Question: at which strain along [001] under uniaxial stress does the density of MnFeNi6 (P4/mmm) reach 8.51 g/cm³, within 0.01 g/cm³? Calculations with PBE in VASP answer it. The set of possible settings is fixed. It consists of 0, +1.2, +2.4 and +3.6 %.

Start at 0 %. Result: 8.54 g/cm³. Because stretching a crystal usually lowers its density and the current value is too high, the next setting to try is +2.4 %. This yields 8.48 g/cm³. From the last two runs, a straight line puts the target at about +1.2 %. At +1.2 % the value is 8.51 g/cm³. The target was 8.51 g/cm³. This result is within the tolerance, so the search ends.